## A target maximum atomic spin moment for Al2CoAg (P4/mmm) and the biaxial strain in the (001) plane that yields it

Which biaxial strain in the (001) plane gives Al2CoAg (P4/mmm) a maximum atomic spin moment of 0.564 μB? A result within 0.007 μB counts as a hit. Runs are made with r2SCAN in VASP 6.6.1. These calculations start from structures relaxed with PBEsol. The runs are limited to -3, -2, -1 and 0 %.

The first setting tried is 0 %. It yields 0.709 μB. The first run used the setting at one end of the range, and its result was too high. Only settings on one side of it are left. The next run uses −1 %. It gives 0.672 μB. The last step went the right way but not far enough. So we go further, to −2 %. It gives 0.616 μB. A linear estimate from the last two runs points to about −2.9 %. We take the nearest setting, −3 %. The result is 0.566 μB. The value lies within the tolerance. We stop after four runs.